We want the volume per atom of TiSn2Se4S2 (P3m1) to come to 22.206 Å³, give or take 0.009 Å³, and we look for the strain along [11-20] under uniaxial stress that does this. Each run is a CHGNet 0.3.0+D3(BJ) calculation in the chgnet package. Our choice is restricted to -2, -1, 0, +1 and +2 %, because these are the only settings at which a run can be done.

The first run, at 0 %, gives 22.309 Å³.

The value so far is too high. Since stretching a crystal usually gives it more volume, the next run uses -2 %, which gives 22.212 Å³. This is close enough to 22.206 Å³, so the search is complete after two runs.